Aim: find the strain along [100] under uniaxial stress at which CuSbS2 (Pnma) has a mean nearest-neighbour distance of 2.327 Å, within 0.001 Å. The runs use PET-MAD-S 1.6 in UPET 0.3.1. For reference, the available settings are -1.5, 0, +1.5 and +3 %, and no others.

A first calculation at -1.5 % comes out at 2.320 Å.
+1.5 % was chosen next because stretching a crystal usually moves its atoms apart and the last value was too low. It comes out at 2.334 Å.
Drawing a straight line through the last two points puts the target near 0.0 %. We run the nearest available setting, 0 %, and get 2.327 Å.
That is within the tolerance of the target, so the search stops here after three runs.